Which of 10 crystals of space group P2/m has a formation energy of -1.37 eV/atom, within 0.05 eV/atom? The formation energy is calculated for one candidate at a time with PBE+D3(BJ) in VASP.

We already know the mean atomic mass of each candidate. These values are listed here.

| candidate | mean atomic mass (u) |
|---|---|
| NbAlTe4 | 105.0 |
| HfSeS | 96.5 |
| GeSn3S8 | 57.1 |
| PdPtS4 | 71.6 |
| ScSbTe3 | 109.9 |
| YNbSe4 | 82.9 |
| TaPtS4 | 84.0 |
| NiSbTe4 | 115.1 |
| Bi2As2Te5Se | 128.5 |
| NaGaH4O4 | 16.1 |

Among crystals of space group P2/m, a higher mean atomic mass mostly goes with a higher formation energy, as earlier results show. We use this to choose among the candidates.

Candidate 1 is YNbSe4, with a calculated formation energy of -1.11 eV/atom.

This is too high, so the next candidate should have a lower mean atomic mass. We take PdPtS4, whose mean atomic mass is 71.6 u. It gives -0.38 eV/atom.

For PdPtS4, the value went the wrong way, contrary to the rule of thumb. This shows that the mean atomic mass is not the only factor. We continue. To lower the result, we choose a lower mean atomic mass. The candidate NaGaH4O4 (16.1 u) gives -1.35 eV/atom.

This matches the target of -1.37 eV/atom within the tolerance, so this crystal is the one we are looking for.